# A target mean nearest-neighbour distance among crystals of space group P2/m

The task is to find, among 11 crystals of space group P2/m, a crystal with a mean nearest-neighbour distance of 2.491 Å, to within 0.070 Å. Each candidate is calculated separately with PBE+D3 in CP2K.

Each candidate comes with a known mean atomic mass, as listed here.

```
candidate	mean atomic mass (u)
GeSn3S8	57.1
Al5Hg	55.9
MgAl5	26.5
NaGaH4O4	16.1
GeSn3O8	46.4
GeSn3Te8	120.8
Al5Ag	40.5
BiSbTe3	142.7
Al5In	41.6
GeSn3Se8	88.4
LiGaH4O4	14.5
```

A trend from earlier results guides the choice. Among crystals of space group P2/m, those whose mean atomic mass is higher mostly have a mean nearest-neighbour distance that is larger.

1. The first candidate is GeSn3O8, which gives 2.016 Å.
2. We are below the target, so the next crystal should have a higher mean atomic mass. GeSn3Se8 fits, with 88.4 u, and gives 2.685 Å.
3. Too high. To bring the value down, we move to a lower mean atomic mass. The next candidate is GeSn3S8 with 57.1 u, and it gives 2.533 Å.

This is within the tolerance of the target, so this crystal is the one we were looking for.